### Finding the share of B replaced by Al that gives BP (zinc blende) a set density

The question is which share of B replaced by Al brings the density of BP (zinc blende) to 2.38 g/cm³, within 0.03 g/cm³. Each run uses LDA in Quantum ESPRESSO. The search is limited to runs at 0, 25, 50, 75 and 100 %.

Starting at 0 % gives 3.06 g/cm³. The first run used the extreme setting and gave a value that is too high, so only settings on one side remain. The next is 25 %, which gives 2.84 g/cm³.

A straight line through the last two runs reaches the target at about 77 %. The nearest available setting, 75 %, gives 2.54 g/cm³. Right direction, too short a step. The next run, at 100 %, gives 2.40 g/cm³. The run at 100 % lands within tolerance: 2.40 g/cm³. Total: four runs.